Search over biaxial strain in the (11-20) plane for a target effective hole mass in GaAlN2 (P3m1)

The task was to find the biaxial strain in the (11-20) plane at which the effective hole mass of GaAlN2 (P3m1) reached 0.55 mₑ, within 0.01 mₑ. This was determined with PBEsol calculations in Quantum ESPRESSO. Only the settings -1, 0, +1 and +2 % were available for runs.

Run one was done at +1 % and gave 0.58 mₑ. Too high. A further run at +2 % was made to establish the direction and returned 0.54 mₑ. That value lay within the tolerance, and the search was closed. An interpolation between the runs put exactly 0.55 mₑ at approximately +1.75 %.